To find a band gap of 1.09 eV, within 0.02 eV, among 10 crystals that contain phosphorus, I ran HSE06@PBE calculations in GPAW 26.7.0 for one candidate after another. These values refer to structures relaxed beforehand with LDA. The mean atomic mass of each candidate is already known and is listed below.

```
candidate     structure  mean atomic mass (u)
InP         zinc blende                 72.90
Ga2AsP            P-4m2                 61.34
Al2In2As3P           Cm                 67.42
Os2P2NF              Pc                 79.24
Ga4AsP3           P-4m2                 55.84
K4CdP2             R-3m                 47.25
AlGa3As3P            Pm                 61.49
NaMgP            P6_3mc                 26.09
GaP                R-3m                 50.35
Al2InP3           I-4m2                 43.62
```

Among crystals that contain phosphorus, a higher mean atomic mass has generally gone together with a smaller band gap in earlier results. The selection here is guided accordingly.

1. For the first candidate, Ga2AsP, the band gap comes out as 1.80 eV.
2. Since the result is above the target, I chose a crystal with a higher mean atomic mass, namely Os2P2NF (79.24 u), which gave 1.09 eV.

This is the crystal in question, and the search ends after two runs.